Finding the strain along [1-100] under uniaxial stress at which AlGaAsN (P3m1) reaches a target density

At which strain along [1-100] under uniaxial stress does the density of AlGaAsN (P3m1) come to 4.430 g/cm³, within 0.005 g/cm³? This is determined with PET-OMat-S in UPET. Computations were restricted to 0, +1.5, +3 and +4.5 %.

The calculation at 0 % comes first and gives 4.520 g/cm³. The current value is too high, and stretching a crystal usually lowers its density. Accordingly, +3 % is tried next and yields 4.457 g/cm³. A straight line through the last two runs reaches the target at about +4.3 %. The nearest available setting, +4.5 %, gives 4.428 g/cm³. The result matches the target of 4.430 g/cm³ within tolerance, and no further runs are needed.

The table below gives every run in chronological order.

| strain (%) | density (g/cm³) |
|---|---|
| 0 | 4.520 |
| 3 | 4.457 |
| 4.5 | 4.428 |